Tuning the minimum direct gap of Li8SiO6 (P6_3cm) by shear strain between [11-20] and [1-100]

We searched for the shear strain between [11-20] and [1-100] that brought the minimum direct gap of Li8SiO6 (P6_3cm) to 4.679 eV, to within 0.005 eV, using PBE+D3(BJ) calculations in GPAW 26.7.0. The atomic positions and cells came from an earlier relaxation with PBEsol. Only a fixed set of settings was available for the simulations: 0, +1.5, +3 and +4.5 %.

A first calculation at 0 % yielded 4.690 eV. An extreme setting opened the search and produced a value above the target. The next step therefore went the only way left, to +3 %, where the result was 4.639 eV.

Since 0 % and +3 % bracketed the target, +1.5 % was tried next and gave 4.666 eV. The target of 4.679 eV lay between the results for 0 % and +1.5 %, two neighbouring settings, but neither came within the tolerance. The closer of the two was 0 %, at 4.690 eV. A straight line between the two results reached the target at about +0.7 %.